Runs with PBE in GPAW determine the pressure at which Ni2HgSi (P4/mmm) has a Fermi velocity of 6.515 ×10⁵ m/s, within 0.020 ×10⁵ m/s. Runs are possible at 0, 4, 8, 12 and 16 GPa only.

At 12 GPa, the first calculation gives 6.434 ×10⁵ m/s. The value is too low, and a single run gives no direction, so the next run uses 4 GPa. It yields 6.216 ×10⁵ m/s. A linear estimate from the last two runs puts the target near 15.0 GPa. The run at 16 GPa, the closest setting available, gives 6.524 ×10⁵ m/s. This meets the target of 6.515 ×10⁵ m/s within the tolerance, so no further run follows.